Task: find the strain along [100] under uniaxial stress at which the density of TaNbV2N4 (Pm) reaches 9.15 g/cm³, within 0.01 g/cm³. Calculations use PBE in VASP 6.6.1. The available settings are limited to -1.5, -0.75, 0, +0.75 and +1.5 %, and no runs are possible in between.

Starting at 0 %, the result is 9.08 g/cm³.

Status: the value is too low. It is known that stretching a crystal usually lowers its density. Setting -0.75 % lies on the side this indicates, and its result is 9.12 g/cm³.

By a linear estimate the target lies at about -1.31 %. The nearest setting, -1.5 %, is run next and gives 9.16 g/cm³.

This meets the target: at -1.5 % the value is 9.16 g/cm³, after three runs.